At which pressure does the volume per atom of Cr4AlCuS8 (F-43m) come to 15.36 Å³, within 0.08 Å³? We answer this with PBEsol runs in VASP. The only settings we can calculate are 0, 4, 8 and 12 GPa.

We start at 0 GPa and get 16.90 Å³.
So far the value is too high, and pressure lowers the volume per atom. This points to 4 GPa as the next setting. It gives 16.29 Å³.
Still short of the target after a step in the right direction. A run further on, at 8 GPa, gives 15.79 Å³.
Drawing a straight line through the last two points puts the target near 11.4 GPa. At 12 GPa, the nearest option, we obtain 15.34 Å³.
We stop at 12 GPa, where the value of 15.34 Å³ meets the target. The search uses four runs.